Which of 13 films with (010) faces that contain oxygen has a band gap of 1.4 eV, within 0.1 eV? The band gap is calculated for one candidate at a time with PBE in CP2K.

For each candidate, the mean nearest-neighbour distance is known from earlier calculations. The values follow.

| candidate | crystal structure | film | mean nearest-neighbour distance (Å) |
|---|---|---|---|
| SiGeO4(010) | P2_12_12 | 9.4 Å | 1.7347 |
| NbWO4(010) | Cmmm | 10.6 Å | 1.9643 |
| SnSiO4(010) | Cmmm | 6.4 Å | 1.8658 |
| TiIrO4(010) | P2_1/c | 7.3 Å | 1.9136 |
| YTaO4(010) | P2_1/c | 4.9 Å | 1.9270 |
| TiIr2WO8(010) | Immm | 9.7 Å | 1.9323 |
| TaNO(010) | P2_1/c | 10.1 Å | 1.9777 |
| RbO(010) | Immm | 11.9 Å | 2.1707 |
| TiO2(010) | Pbcn | 5.6 Å | 1.8408 |
| ZrHfO4(010) | Cmmm | 3.5 Å | 2.0554 |
| Nb2O5(010) | Pmmn | 12.9 Å | 1.8661 |
| WMoO4(010) | Cmmm | 7.0 Å | 1.9450 |
| HfWO4(010) | Cmmm | 3.5 Å | 1.9911 |

The choice is guided by earlier results for films with (010) faces that contain oxygen. In these, a larger mean nearest-neighbour distance mostly comes with a smaller band gap.

TiIrO4(010) is calculated first. It gives 0.0 eV. This is too low. A crystal with a smaller mean nearest-neighbour distance is next: TiO2(010), with 1.8408 Å. It gives 2.7 eV. The last two points, joined by a straight line, reach the target near a mean nearest-neighbour distance of 1.8759 Å. Nb2O5(010) is the nearest candidate left (1.8661 Å). It gives 1.5 eV. That is close enough to 1.4 eV. This crystal is the one looked for.